**Finding the biaxial strain in the (110) plane that gives Ni3Pt (Cu3Au type) a chosen quasiparticle mass enhancement**

We want the biaxial strain in the (110) plane at which Ni3Pt (Cu3Au type) has a quasiparticle mass enhancement of 2.06, within 0.01. To find it, runs are made with PBEsol+DMFT in w2dynamics 1.1.5 on the bands of Quantum ESPRESSO 7.5. Before these calculations, the structures were relaxed with r2SCAN. The calculations assume a paramagnet at 600 K. Runs are possible at -2, -1, 0, +1 and +2 % and at no other settings.

The first run, at -2 %, gives 1.94. With the first run already at an end of the range and its value too low, there was just one direction left to go. Moving that way to 0 % gave 2.01.

The last two points, joined by a straight line, reach the target at about +1.4 %. The closest available setting, +1 %, gives 2.05. This is within the tolerance of the target, and the search is complete.

Below, the runs just described are listed in the order in which they took place.

```json
[
  {"strain (%)": -2, "mass enhancement": 1.94},
  {"strain (%)": 0, "mass enhancement": 2.01},
  {"strain (%)": 1, "mass enhancement": 2.05}
]
```